At which pressure does the band gap of SiGeO4 (C2/m) come to 3.07 eV, within 0.01 eV? I used PBEsol calculations in GPAW to find out. My runs can be set up at 0, 1.5, 3 and 6 GPa and nowhere else.

I started at 0 GPa, which gives 2.92 eV. The first run was at an extreme setting and gave a value that was too low. Only settings on one side of it remain, so I continued with 3 GPa, which gives 3.07 eV. I accepted this value, since it lies within the tolerance, and made no further runs.